# A screen of crystals of space group C2/m for a chosen density

The target is a density of 5.069 g/cm³, within 0.200 g/cm³, and the candidates are 12 crystals of space group C2/m. Calculations with PBEsol in GPAW are run for one candidate after another.

The candidates are listed below together with their mean atomic mass, which does not need to be calculated.

| candidate | mean atomic mass (u) |
|---|---|
| Y2Re4Si2BC | 100 |
| Sc2Ge3Te3Se3 | 84 |
| GaPb | 138 |
| Ti5C2N3 | 31 |
| TaFeO4 | 50 |
| Y2Sc3N5 | 38 |
| Rb2GeSe3 | 80 |
| Co3Ni2Si10 | 38 |
| NbAl | 60 |
| W2MoSi6 | 70 |
| CdAuP3 | 80 |
| ZrHf4O10 | 64 |

Previous results for crystals of space group C2/m point to a common trend, in which candidates with a higher mean atomic mass mostly have a higher density. This trend is used to pick the next candidate. Starting with CdAuP3, the calculated density is 6.749 g/cm³. To bring the value down, the next candidate should have a lower mean atomic mass. The choice is NbAl, at 60 u, which gives 5.982 g/cm³. Since the value is too high, a candidate with a lower mean atomic mass is chosen next. This is TaFeO4, whose mean atomic mass is 50 u, and its result is 6.465 g/cm³. The calculation for TaFeO4 did not follow the rule of thumb and moved away from the target. This means the mean atomic mass does not account for everything, and further candidates are tried. Since the value is too high, a candidate with a lower mean atomic mass is chosen next. This is Y2Sc3N5, whose mean atomic mass is 38 u, and its result is 5.129 g/cm³. With this result inside the tolerance, the crystal is identified, and the workflow stops after four runs.